It was to be determined at which strain along [001] under uniaxial stress the minimum direct gap of ZrHf3O8 (P-42m) comes to 7.652 eV within 0.040 eV. Calculations were performed with GPAW 26.7.0 at the GLLB-SC level. The calculations were based on structures relaxed in advance with r2SCAN. The accessible settings are restricted to -3, -2, -1 and 0 %, and no runs are possible at any other value.

The starting point was 0 %, for which 7.741 eV was found. A value above the target was obtained in the first run, which used a setting at one end of the range. The search is therefore continued on the one remaining side, with −2 %. The result is 7.388 eV. As the results at −2 % and 0 % enclose the target, a run at −1 % was carried out next. The result was 7.555 eV. The target of 7.652 eV is bracketed by the results for −1 % and 0 %, two neighbouring settings, yet it is not met within the tolerance by either. Of the two, 0 % comes closest, with 7.741 eV. If a straight line is drawn between the results, the target is reached at about −0.5 %.